The target is a minimum direct gap of 1.62 eV, within 0.10 eV. There are 12 crystals that contain magnesium to choose from. Candidates are calculated one by one, using PBEsol in Quantum ESPRESSO 7.5.

No calculation is needed for the mean atomic mass. It is known for every candidate, as listed.

```
candidate           mean atomic mass (u)
Mg3ZnSe4 (P-43m)                      57
MgZnSn2O4 (Pm)                        49
MgCdTe2 (I-42d)                       98
MgHgSe2 (P6_3mc)                      96
Mg4Te2SeS (P-42m)                     58
MgSiO3 (R-3c)                         20
Mg3HgTe2SeS (P3m1)                    80
Ca2MgWO6 (Fm-3m)                      38
MgO2 (R-3m)                           19
MgCu2GeSe2S2 (C2)                     56
MgPbTeSe (R3m)                       110
CaMgAsI (Pmm2)                        67
```

For crystals that contain magnesium, earlier results link two properties. When the mean atomic mass is higher, the minimum direct gap is mostly smaller. The search follows this trend.

Start with MgPbTeSe. The calculation gives 0.90 eV. Too low. The next candidate needs a lower mean atomic mass. That is MgHgSe2, at 96 u. Its result is 0.19 eV. The result for MgHgSe2 moved away from the target. This goes against the rule of thumb. So the mean atomic mass is not all that counts. The search goes on. To raise the result, the next candidate needed a lower mean atomic mass. MgCu2GeSe2S2, with 56 u, gave 0.43 eV. The value is too low. The next crystal, MgO2, has a lower mean atomic mass: 19 u. It gives 2.41 eV. The last two results define a straight line. That line meets the target at a mean atomic mass near 34 u. So Ca2MgWO6 is next, at 38 u. It yields 2.90 eV. Ca2MgWO6 shows the limits of the guide. Its result is further from the target. The mean atomic mass does not explain everything. The search goes on. With the value too high, MgZnSn2O4 is tried next for its higher mean atomic mass of 49 u. Result: 1.63 eV. The value lies within the tolerance. The crystal we wanted has been found.